The aim here is to find the biaxial strain in the (111) plane at which BaSrTi2O6 (Fm-3m) has a band gap of 1.62 eV, to within 0.01 eV, using PBE in CP2K 2026.2. The calculations are limited to a fixed set of settings, namely 0, +1, +2 and +3 %.

At 0 %, the starting point, the result is 1.71 eV. With the first run already at an end of the range and its value too high, there was just one direction left to go. Moving that way to +2 % gave 1.55 eV.

From a linear estimate based on the last two runs, the target lies at about +1.1 %. Running at +1 %, the nearest available setting, yields 1.63 eV. This is close enough to the target of 1.62 eV, within the tolerance, and the search ends after three runs.